In this section I try to find which of 11 films that contain aluminium has an ionisation energy of 5.95 eV to within 0.04 eV, calculating the ionisation energy of one candidate after another with LAK in VASP 6.6.1. Before these calculations, the structures of the crystals had been relaxed with a different method, PBE. The band gap of each candidate is already known from earlier calculations and is listed in the table below.

<table>
<tr><th>candidate</th><th>crystal structure</th><th>film</th><th>band gap (eV)</th></tr>
<tr><td>Al3Ga3Bi2SbAs3(010)</td><td>Cm</td><td>6.4 Å</td><td>0.44</td></tr>
<tr><td>Sc2AlN3(001)</td><td>Immm</td><td>9.2 Å</td><td>1.22</td></tr>
<tr><td>Al2PN(11-20)</td><td>P3m1</td><td>8.7 Å</td><td>1.78</td></tr>
<tr><td>Al5B5As8P2(11-20)</td><td>–</td><td>9 Å, P at the surface</td><td>0.82</td></tr>
<tr><td>AlAs(110)</td><td>zinc blende</td><td>12.2 Å</td><td>1.61</td></tr>
<tr><td>AlB3N4(11-20)</td><td>P3m1</td><td>6.8 Å</td><td>2.63</td></tr>
<tr><td>Al5AsP4(11-20)</td><td>R3m</td><td>7.9 Å</td><td>1.93</td></tr>
<tr><td>Al3As2P(010)</td><td>Imm2</td><td>18.0 Å</td><td>1.63</td></tr>
<tr><td>AlGaInP3(010)</td><td>Cm</td><td>6.0 Å</td><td>1.10</td></tr>
<tr><td>Al2O3(10-11)</td><td>R-3c</td><td>4.0 Å</td><td>3.92</td></tr>
<tr><td>Al2GaSb2As(11-20)</td><td>P3m1</td><td>6.4 Å</td><td>0.47</td></tr>
</table>

Previous results for films that contain aluminium reveal a tendency for a larger band gap to accompany a higher ionisation energy, and the candidates were chosen with this in mind.

The search begins with Sc2AlN3(001), for which the calculation gives 3.62 eV. This is too low, so the next candidate should have a larger band gap: Al2O3(10-11), with a band gap of 3.92 eV, which gives 7.47 eV. A straight line through the last two results puts the target at a band gap of about 2.85 eV. Of the remaining candidates, AlB3N4(11-20) comes closest with 2.63 eV, and it gives 5.58 eV. Over three runs, no crystal with the desired properties turned up. According to the guiding rule and the values computed along the way, the band gap of the wanted crystal ought to lie between 2.63 eV and 3.92 eV, but none of the remaining candidates does. The nearest value we reached was AlB3N4(11-20)'s, at 5.58 eV.